Sought is the crystal among 11 barium-doped crystals that contain oxygen with a substitution energy of 7.104 eV, within 0.300 eV. The substitution energy is calculated one candidate at a time with r2SCAN in the unnamed code.

The table below lists the distance to the site's neighbours of every candidate, as obtained in earlier calculations.

```
candidate,crystal structure,defect,mean distance to neighbours (Å)
CaWO4,I4_1/a,"Ba-doped, cell of 24 atoms",2.649
SrTiO3,I4/mcm,"Ba-doped, cell of 40 atoms",2.345
ZrO2,P4_2/nmc,"Ba-doped, cell of 48 atoms",2.582
KCaCO3F,P-6m2,"Ba-doped, cell of 28 atoms",2.757
SrHfO3,I4/mcm,"Ba-doped, cell of 40 atoms",2.828
Y2O3,P-3m1,"Ba-doped, cell of 45 atoms",2.631
LaTaO4,Cmc2_1,"Ba-doped, cell of 24 atoms",2.810
SrSiO3,cubic perovskite,"Ba-doped, cell of 40 atoms",2.643
LaN3O6,R3m,"Ba-doped, cell of 50 atoms",2.814
La2O3,Ia-3,"Ba-doped, cell of 40 atoms",2.662
KNbO3,Amm2,"Ba-doped, cell of 30 atoms",2.820
```

Among barium-doped crystals that contain oxygen, a larger distance to the site's neighbours has mostly been found together with a lower substitution energy in earlier calculations, and the search is guided accordingly.

Ba-doped LaTaO4 is calculated first, giving 4.103 eV. Too low. A smaller distance to the site's neighbours is chosen next, that of Ba-doped La2O3 (2.662 Å), which yields 4.576 eV. This is too low, so a crystal with a smaller distance to the site's neighbours is taken next: Ba-doped ZrO2, with 2.582 Å. It gives 6.940 eV. This crystal is therefore the one that was sought, and the search ends.